At which uniaxial strain along x does the band gap of AlN (wurtzite) equal 3.85 eV, within 0.02 eV? PBE calculations in the unnamed code are used to answer this. Runs are available at 0, +0.6, +1.2, +1.8, +2.4 and +3 % and at no intermediate or further settings.

The first calculation is done at 0 % and gives 4.03 eV. The first run used a setting at one end of the available range, and the result was too high. Only settings on one side are therefore left, and +1.8 % was run next. It gave 3.84 eV. This meets the target within the tolerance. The search stops here, with two runs made in total.